How share of N replaced by C controls the lattice parameter c of Nb4N3 (I4/mmm)

Goal of this search: a lattice parameter c of 8.83 Å for Nb4N3 (I4/mmm), with a tolerance of 0.01 Å. The setting varied is share of N replaced by C. Calculations use LDA in VASP. Only a limited set of settings is available. It consists of 0, 16.7, 50, 83.3 and 100 %.

We start at 0 %. The result is 8.54 Å.

At the end of the range, the first run gave a value that is too low. That leaves settings on one side only. Next is 16.7 %, which gives 8.59 Å.

By a straight line through the last two points, the target lies at about 97 %. The run at 100 %, the nearest setting, gives 8.82 Å.

The result matches 8.83 Å within the tolerance. We stop here.